Runs with PBEsol in VASP 6.6.1 were used to locate the biaxial strain in the (0001) plane at which the mean nearest-neighbour distance of ZrSiC2 (P6_3mc) equals 1.988 Å to within 0.001 Å. The set of possible settings is fixed: 0, +1, +2 and +3 %.

I started at 0 %, which gives 1.971 Å. So far the value is too low. The next setting follows from the fact that stretching a crystal usually moves its atoms apart, which points to +2 %. Its result is 1.982 Å. A straight line through the last two runs reaches the target at about +3.1 %. The nearest available setting is +3 %, which gives 1.988 Å. That meets the target within the tolerance, and the search ends there.